CsReO4 (I4_1/amd): pressure required for a target mean nearest-neighbour distance

Search over the pressure for CsReO4 (I4_1/amd), target mean nearest-neighbour distance 1.9305 Å, tolerance 0.0020 Å. Method PBEsol, program SIESTA. Available settings for the runs: 0, 2, 4, 6 and 8 GPa. No other values can be run.

The first calculation, at 0 GPa, yields 1.9612 Å. With the value too high, 2 GPa is taken next, since pressure usually brings the atoms closer together. Obtained: 1.9441 Å. The last two runs, joined by a straight line, put the target near 3.6 GPa. At 4 GPa, the nearest setting, the result is 1.9316 Å. The target was 1.9305 Å, and this result is within tolerance. Done.